# Target shear modulus in crystals of three elements: a candidate search

Among 16 crystals of three elements, one with a shear modulus of 217 GPa (within 6 GPa) is sought. Candidates are calculated one after the other with PBE in VASP 6.6.1.

From earlier calculations, mean nearest-neighbour distance is available for every candidate and is given in the table below.

```
candidate                  mean nearest-neighbour distance (Å)
Sc3InN4 (Pm-3m)                                          2.286
AlB2N3 (I-4m2)                                           1.655
Al4Sb3As (P-4m2)                                         2.630
MgHfAs2 (I-42d)                                          2.610
SnSiO3 (cubic perovskite)                                2.009
MnHgS2 (P3m1)                                            2.458
Cd3Hg2Te5 (R3m)                                          2.871
SiGeO4 (Cmmm)                                            1.823
Al2RhRu (P4/mmm)                                         2.598
GaBi3Br3 (Pm-3m)                                         3.074
In2CS (R3m)                                              2.299
ScSn3As4 (Pm-3m)                                         2.872
K3TlCl4 (Pm-3m)                                          3.210
Ni2SiGe (Pmm2)                                           2.368
TaWMo2 (Heusler)                                         2.771
AgSbO3 (Fd-3m)                                           2.121
```

Since earlier results for crystals of three elements show that a lower shear modulus is mostly found together with a larger mean nearest-neighbour distance, the candidates were chosen accordingly.

1. For Cd3Hg2Te5, taken as the first candidate, 13 GPa is obtained.
2. Too low a value is obtained, so the search moves to a smaller mean nearest-neighbour distance. AlB2N3, at 1.655 Å, gives 221 GPa.

This crystal is thus the one that was sought, found after two runs.